**Biaxial strain in the (0001) plane and the band gap of ScInN2 (P3m1)**

The aim is to find the biaxial strain in the (0001) plane at which the band gap of ScInN2 (P3m1) reaches 1.299 eV, within 0.020 eV. Calculations with PBEsol in PySCF 2.15.1 are used to answer this. The calculations start from structures previously relaxed with PBE. Runs can be carried out at 0, +1.2, +2.4 and +3.6 %, and at no other settings.

At +3.6 %, the initial calculation yields 0.838 eV. Because the opening run at the extreme end of the range already produced a value below the target, the search could move in one direction only. At +1.2 % the result was 1.240 eV. The direction of the last step was correct, but the target was not reached. Continuing to 0 % gives 1.298 eV. With this value inside the tolerance, no further runs are needed.